Which of 12 crystals that contain silicon has a formation energy of −1.211 eV/atom, within 0.040 eV/atom? We calculated the formation energy with PBEsol in GPAW 26.7.0, one candidate at a time. The volume per atom of each candidate, known from earlier calculations, is listed in the following table.

```
candidate          volume per atom (Å³)
CoNiSiGe (P4mm)                  11.893
Si2Ge3Pb (I-4m2)                 24.316
SiGe5 (Imm2)                     22.443
NiIrSiGe (Pmn2_1)                13.788
TiTaSi2 (P-6m2)                  15.163
Si6GeSn (R3m)                    21.959
PdPtSiSn (Pmc2_1)                17.154
YNi2Si2 (I4/mmm)                 14.588
HfSi2N4 (Cc)                     10.673
Zr2HfTiSi4 (Pm)                  16.518
TaIrSi2 (Pmc2_1)                 14.437
Sr2Si (Pnma)                     32.183
```

For crystals that contain silicon, earlier results indicate that the formation energy is mostly higher where the volume per atom is larger. The search made use of this relation.

We began with TiTaSi2, for which the formation energy is −0.454 eV/atom. The value lies above the target. The next candidate, HfSi2N4, has a smaller volume per atom of 10.673 Å³ and gives −1.187 eV/atom. As this value matches the target within the tolerance, the search ends with this crystal, after two runs in total.